# Screening crystals that contain nitrogen by shear modulus

Target: a shear modulus of 112 GPa, within 4 GPa. Candidates: 12 crystals that contain nitrogen. Each is calculated with PET-OMat-S in UPET, one at a time.

The formation energy of each candidate is known from earlier calculations:

| candidate | structure | formation energy (eV/atom) |
|---|---|---|
| Si4GePbN8 | Pm | −0.5056 |
| ZrTi4N5 | R-3m | −1.7579 |
| TiCoN2 | P3m1 | −0.7472 |
| HfGeN2 | C2/m | −0.6485 |
| Zr3Hf2N5 | Immm | −1.8176 |
| Y6ScGaN8 | C2/m | −1.5327 |
| HgIr3N | Pm-3m | 0.7202 |
| VN | WC type | −1.2327 |
| Sc2AlIn2N5 | R3m | −0.8596 |
| Ho3YN4 | Pm-3m | −1.8033 |
| Mg3ZnN | Pm-3m | −0.3489 |
| TaNb5C2N4 | Cm | −0.8086 |

Earlier results for crystals that contain nitrogen show that those with a higher formation energy mostly have a lower shear modulus. This guides the choice.

1. The search begins with Ho3YN4. The calculated shear modulus is 124 GPa.
2. To bring the value down, a crystal with a higher formation energy is chosen. This is ZrTi4N5 (−1.7579 eV/atom), which gives 148 GPa.
3. Contrary to the rule of thumb, the result for ZrTi4N5 moved away from the target. The formation energy is not the only factor here. We go on. To bring the value down, a crystal with a higher formation energy is chosen. This is VN (−1.2327 eV/atom), which gives 259 GPa.
4. This goes against the rule of thumb: VN moved the value away from the target. So the formation energy alone does not decide it. We continue. To bring the value down, a crystal with a higher formation energy is chosen. This is HgIr3N (0.7202 eV/atom), which gives 43 GPa.
5. To bring the value up, a crystal with a lower formation energy is chosen. This is Mg3ZnN (−0.3489 eV/atom), which gives 50 GPa.
6. Too low. Next is Sc2AlIn2N5, whose formation energy is lower at −0.8596 eV/atom. The result is 112 GPa.

This meets the target of 112 GPa. The search ends here.